The aim is to find the number of layers at which GaSe (P-6m2) has a band gap of 2.181 eV, within 0.050 eV. Each run is an LDA calculation in GPAW. Calculations are limited to 1, 2, 3 and 4 layers.

The search begins at 4 layers, which gives 1.180 eV. The value from the first run, taken at a range limit, is under the target. The search continues on the one open side with 2 layers, which gives 1.542 eV. The change was in the right direction but too small. A run further on, at 1 layer, yields 2.158 eV. That meets the target of 2.181 eV. Search complete.